Which of 12 crystals of three elements has a band gap of 2.4 eV, within 0.2 eV? I calculate the band gap one candidate at a time with MVS in VASP 6.6.1. Before these calculations, all structures were relaxed with r2SCAN. Below, I list the known mean atomic mass of every candidate.

| candidate | mean atomic mass (u) |
|---|---|
| Mg2Sc6O (Fm-3m) | 37 |
| Sr2TeSe (R-3m) | 95 |
| SrPb3O4 (Pm-3m) | 97 |
| Si3SnO8 (P-4m2) | 28 |
| Ga2CoNi (P4/mmm) | 64 |
| HfSn3O8 (C2/m) | 55 |
| Ag3AsO4 (R3c) | 58 |
| PdIrGe2 (P2_1/c) | 111 |
| SnSiO4 (F-43m) | 35 |
| AlInP2 (Pmn2_1) | 51 |
| MgHg2S3 (Imm2) | 87 |
| Mg2SeS (P3m1) | 40 |

Earlier results for crystals of three elements show that those with a higher mean atomic mass mostly have a smaller band gap. I use this to guide the choice.

Starting with MgHg2S3, I obtain 1.7 eV.

The result is below the target. Next is Ga2CoNi, whose mean atomic mass is lower at 64 u. It gives 0.0 eV.

The run for Ga2CoNi goes against the tendency. Other factors besides the mean atomic mass matter. Since the value falls short, I move to a lower mean atomic mass and choose Si3SnO8 (28 u). The result is 4.8 eV.

Drawing a straight line through the last two points, I expect the target at a mean atomic mass of roughly 46 u. I pick AlInP2 (51 u) and get 2.2 eV.

That puts it within the tolerance of the target, so this is the crystal sought, found after four runs.